# Finding a target Debye temperature among crystals of space group Immm

Among 13 crystals of space group Immm, we look for a Debye temperature of 454.07 K, within 20.00 K. Calculations with MACE-MPA-0 in MACE test the candidates one after another. The table lists the known mean atomic mass of each candidate:

```
candidate,mean atomic mass (u)
TaNb2Al9,50.8
LuIn2N3,74.4
In3Au,135.4
HfSi2GeO8,36.3
SiGeSn2O8,38.8
Mg4ZnO5,24.3
Hf2TiO6,55.6
Sc3In2N5,43.5
Ni2Au,104.8
Sc3SN2,32.5
Nb2NiSi2,60.1
Co3Ni2Si10,38.3
SiGe2SnO8,35.0
```

The choice is guided by earlier results. In crystals of space group Immm, a higher mean atomic mass mostly comes with a lower Debye temperature. We start with TaNb2Al9. The result is 609.59 K. Above target, so the search turns to a higher mean atomic mass. LuIn2N3 has 74.4 u and gives 456.52 K. The result matches 454.07 K within the tolerance. The search among the crystals stops here.